For ZnSnN2 (R3m), I searched for the pressure that gives a density of 6.83 g/cm³ within 0.02 g/cm³, using PBEsol in VASP. Only 0, 3, 6 and 9 GPa can be run, and nothing in between.

The initial calculation at 0 GPa gives 6.51 g/cm³.

Current result: too low. Pressure raises the density, so the correction points one way, and 3 GPa is the next run. It gives 6.64 g/cm³.

Fitting a line through the last two results puts the target near 7.4 GPa. I ran the nearest setting, 6 GPa: 6.77 g/cm³.

Continuing in the same direction to 9 GPa gives 6.88 g/cm³.

The search ends without a setting inside the tolerance. 6.83 g/cm³ lies between the results of the neighbouring settings 6 GPa and 9 GPa. Of the two, 9 GPa is closer, with 6.88 g/cm³. Drawing a straight line between both results gives about 7.6 GPa at the target.